**Searching among crystals that contain molybdenum for a target density**

The question is which of 12 crystals that contain molybdenum reaches a density of 7.469 g/cm³, to within 0.300 g/cm³. Each candidate is calculated in turn using rSCAN in GPAW.

The mean atomic mass is already known for each candidate and is listed in the table below.

```
candidate     structure  mean atomic mass (u)
NbMo          CsCl type                  94.4
CrMoN2            P-3m1                  44.0
TiAlWMo            P4mm                  88.7
TaW2Mo          Heusler                 161.1
TiMo               Cmmm                  71.9
TiMoN2            P-3m1                  43.0
FeMo          CsCl type                  75.9
NiMoSi     half-Heusler                  60.9
VMoN2             P-3m1                  43.7
AlMoN2            P-3m1                  37.7
Cu2Mo            P6/mmm                  74.3
TaWMo2          Heusler                 139.2
```

For crystals that contain molybdenum, earlier results show that a higher mean atomic mass mostly goes with a higher density, and the choice of candidates followed this trend.

TaWMo2 is calculated first, with a result of 14.310 g/cm³.

This is too high, so a crystal with a lower mean atomic mass is next: CrMoN2, whose mean atomic mass is 44.0 u. It gives 8.139 g/cm³.

The result is above the target, so we choose a crystal with a lower mean atomic mass, namely AlMoN2 (37.7 u). It gives 6.852 g/cm³.

The value lies below the target. The next candidate, VMoN2, has a higher mean atomic mass of 43.7 u and gives 7.844 g/cm³.

Too high, so a crystal with a lower mean atomic mass is tried: TiMoN2, at 43.0 u, which gives 7.311 g/cm³.

The search stopped here, since this crystal gives the required value within the tolerance.